At what strain along [11-20] under uniaxial stress would the volume per atom of Pt3Te2Se2S2 (P3m1) reach 21.094 Å³, within 0.007 Å³? Calculations with rev-vdW-DF2 in VASP 6.6.1 were used to find out. Only a fixed set of settings was available for the simulations: -1.5, 0, +1.5 and +3 %.

A first calculation at -1.5 % yielded 21.021 Å³.

With the current value too low, the search drew on a basic fact: stretching a crystal usually gives it more volume. Following it, the next run was made at +1.5 % and gave 21.093 Å³. That settled it. The result lay within the tolerance, and two runs had been enough.